Among 17 crystals that contain thorium, we look for a maximum zone-centre phonon frequency without LO shift of 748.0 cm⁻¹ within 40.0 cm⁻¹, computing each candidate with r2SCAN in the unnamed plane-wave code.

For each candidate, the volume per atom is known from earlier calculations. The table lists these values.

\begin{tabular}{lr}
\hline
candidate & volume per atom (Å³) \\
\hline
ThTiB4 (Cmmm) & 11.43 \\
ThRh2 (P6\_3/mmc) & 18.93 \\
ThP2C (R-3m) & 16.98 \\
Th2SeN2 (I4/mmm) & 20.60 \\
ThCu2 (P6/mmm) & 19.17 \\
ThB6 (Pm-3m) & 9.91 \\
ThTi2O6 (C2/c) & 12.16 \\
ThBiSe (P4/nmm) & 28.36 \\
Th3Ge2 (P4/mbm) & 26.63 \\
Th2TeN2 (I4/mmm) & 22.18 \\
ThSe2 (Pnma) & 25.80 \\
Th3Si2 (P4/mbm) & 25.72 \\
ThSi (P6\_3/mmc) & 33.87 \\
ThZr2O6 (C2/m) & 14.71 \\
ThNi2 (cubic Laves) & 16.04 \\
ThRh2Si2 (I4/mmm) & 17.05 \\
Th2Tl (I4/mcm) & 31.24 \\
\hline
\end{tabular}

Among crystals that contain thorium, a larger volume per atom has mostly gone together with a lower maximum zone-centre phonon frequency without LO shift in earlier results, and the search makes use of this.

The first candidate is Th2TeN2, and its maximum zone-centre phonon frequency without LO shift comes out as 537.4 cm⁻¹.

To raise the result, we pick ThRh2, whose volume per atom is smaller at 18.93 Å³. The calculation gives 146.3 cm⁻¹.

For ThRh2 the value moves the wrong way. The volume per atom guides the search only in part, and we continue. Since the result is too low, we go to a smaller volume per atom: ThB6, at 9.91 Å³, gives 1324.1 cm⁻¹.

From a linear estimate through the last two points, the target lies at a volume per atom of about 14.32 Å³. ThZr2O6, at 14.71 Å³, comes closest and returns 719.0 cm⁻¹.

This crystal matches the target of 748.0 cm⁻¹, and the search stops after four runs.